Screening crystals of space group Pm for a target effective electron mass

Task: among 8 crystals of space group Pm, find one with an effective electron mass of 0.35 mₑ, within 0.05 mₑ. Method: PBEsol. Program: Quantum ESPRESSO. One candidate per run.

The minimum direct gap of every candidate is known from earlier calculations:

```
candidate      minimum direct gap (eV)
Si3Sn3N8                          1.46
La8Se3S3N4                        1.48
CsNaH2O2                          2.62
ScAlB2N4                          2.40
TiCdH2O4                          2.59
Ba2Sc4ZrHfO12                     3.62
ScGa2InN4                         1.32
AlGa7As5P3                        0.94
```

Among crystals of space group Pm, a larger minimum direct gap mostly goes with a larger effective electron mass, according to earlier results. We use this to choose the next candidate. Run 1 is for AlGa7As5P3. It gives 0.07 mₑ. The result is too low. Next is a crystal with a larger minimum direct gap: ScGa2InN4, with 1.32 eV. It gives 0.19 mₑ. Too low. So the next candidate has a larger minimum direct gap. This is La8Se3S3N4, at 1.48 eV. Result: 0.86 mₑ. This is too high. The next choice is Si3Sn3N8, whose minimum direct gap is smaller, at 1.46 eV. It gives 0.29 mₑ. Search ended. Based on the results so far and the search rule, the wanted crystal should have a minimum direct gap between 1.46 eV and 1.48 eV. No untried candidate lies in this range. The closest result was that of Si3Sn3N8, with 0.29 mₑ.